The question addressed is which of 11 crystals that contain tin has an elastic constant C12 of 54 GPa, within 3 GPa. The elastic constant C12 is calculated one candidate at a time with PET-OMat-S+D3(BJ) in UPET.

Earlier calculations provide the volume per atom of every candidate, as shown below.

| candidate | structure | volume per atom (Å³) |
|---|---|---|
| ZrSnSe2S2 | P-3m1 | 23.4 |
| Sn3SeS5 | P3m1 | 23.2 |
| MgSnN2 | R-3m | 11.2 |
| TiSn2Se5S | P3m1 | 23.7 |
| Zr3SnSe7S | P3m1 | 24.4 |
| SnO2 | rutile | 12.4 |
| Sn3N4 | P6_3/m | 16.8 |
| MgSn2I6 | P-31m | 38.1 |
| Sn3Se5S | R3 | 25.3 |
| Sn4Se3S5 | P3m1 | 23.8 |
| GeSn5C4 | I-4 | 18.1 |

For crystals that contain tin, it is known from earlier results that a larger volume per atom mostly goes with a lower elastic constant C12. Candidates are chosen with this in mind.

A first calculation was made for MgSnN2, giving 97 GPa. Since the result was too high, Sn3N4 was chosen next for its larger volume per atom of 16.8 Å³. A value of 104 GPa was obtained. The result for Sn3N4 moved away from the target, against the rule of thumb, so the volume per atom is evidently not all that counts. The search was continued. Since the result was too high, Sn3SeS5 was chosen next for its larger volume per atom of 23.2 Å³. A value of 38 GPa was obtained. Since the result was too low, GeSn5C4 was chosen next for its smaller volume per atom of 18.1 Å³. A value of 55 GPa was obtained. This crystal is therefore taken to be the one sought, and the search is concluded after four runs.